Here is the search for a band gap of 1.266 eV, within 0.050 eV, among 8 films with (10-11) faces. Each candidate was calculated in turn with PBEsol in the unnamed code.

Here is the mean nearest-neighbour distance for each candidate, taken from earlier calculations:

| candidate | crystal structure | film | mean nearest-neighbour distance (Å) |
|---|---|---|---|
| SiO2(10-11) | – | 14 Å, O at the surface | 1.60 |
| ThCd2(10-11) | P6/mmm | 13.3 Å | 3.02 |
| Ti(10-11) | hcp | 15.4 Å | 2.80 |
| Si6SO11(10-11) | – | 14 Å, S at the surface | 1.65 |
| Ru(10-11) | hcp | 6.1 Å | 2.55 |
| Si6SeO11(10-11) | – | 14 Å, Se at the surface | 1.67 |
| B(10-11) | R-3m | 4.0 Å | 1.68 |
| HfCu2P2(10-11) | P-3m1 | 8.6 Å | 2.32 |

Earlier results for films with (10-11) faces show that those with a larger mean nearest-neighbour distance mostly have a smaller band gap, so I used that to guide the choice. HfCu2P2(10-11) came first and gave 0.000 eV. With the result too low, Si6SO11(10-11) came next because of its smaller mean nearest-neighbour distance (1.65 Å). It gave 1.248 eV. Since this is within the tolerance, this crystal is the answer, found after two runs.